The task is to find, among 15 films with (010) faces, a crystal whose electron affinity is 3.055 eV, with a tolerance of 0.100 eV. Each candidate is calculated in turn using r2SCAN in VASP 6.6.1.

Earlier calculations give the band gap for every candidate, as set out in the following table.

\begin{tabular}{lrrr}
\hline
candidate & crystal structure & film & band gap (eV) \\
\hline
Li3AlGa2Se3S3(010) & Cm & 11.0 Å & 2.53 \\
PbF2(010) & Pnma & 9.6 Å & 4.72 \\
Cd4TeSeS2(010) & Cm & 4.3 Å & 2.67 \\
Al2PN(010) & Cm & 5.2 Å & 2.09 \\
Cd4PbS5(010) & C2/m & 5.8 Å & 0.22 \\
ZnAsS(010) & Pnma & 3.7 Å & 1.23 \\
SrSnS2(010) & P2\_1/c & 17.5 Å & 1.87 \\
ZrHfO4(010) & Pmmn & 7.1 Å & 4.05 \\
SiGe3(010) & Imm2 & 6.5 Å, H-capped & 1.12 \\
Si2N2O(010) & Cmc2\_1 & 8.3 Å & 3.56 \\
LaLuO3(010) & P2\_1/m & 5.6 Å & 2.77 \\
Ga3In3Sb2As4(010) & Cm & 19.2 Å & 0.54 \\
Mg2ZnHgO4(010) & Amm2 & 15.9 Å & 0.77 \\
AgSbSe(010) & Pnma & 4.3 Å & 0.52 \\
Al2GaInSbAs3(010) & Cm & 6.2 Å & 0.58 \\
\hline
\end{tabular}

Among films with (010) faces, a larger band gap has mostly gone together with a smaller electron affinity in earlier results, and this is used to choose among the candidates.

First, LaLuO3(010) is calculated, giving 1.123 eV.

As the result lies below the target, the next choice is AgSbSe(010), with a smaller band gap of 0.52 eV. It gives 4.622 eV.

The last two results, taken on a straight line, point to a band gap of about 1.53 eV. We therefore take ZnAsS(010), whose band gap of 1.23 eV is nearest, and obtain 3.957 eV.

Assuming a straight line through the last two results gives an estimated band gap of 2.19 eV. Of the candidates still open, Al2PN(010), with 2.09 eV, is closest. It gives 3.592 eV.

That is too high, so the next candidate is a crystal with a larger band gap: Cd4TeSeS2(010), whose band gap is 2.67 eV. It gives 3.477 eV.

At this point the search stops. To fit, a crystal would need a band gap somewhere between 2.67 eV and 2.77 eV, as the rule behind the search and the values obtained so far suggest. None of the untried candidates has a band gap in that interval. The nearest value was 3.477 eV, for Cd4TeSeS2(010).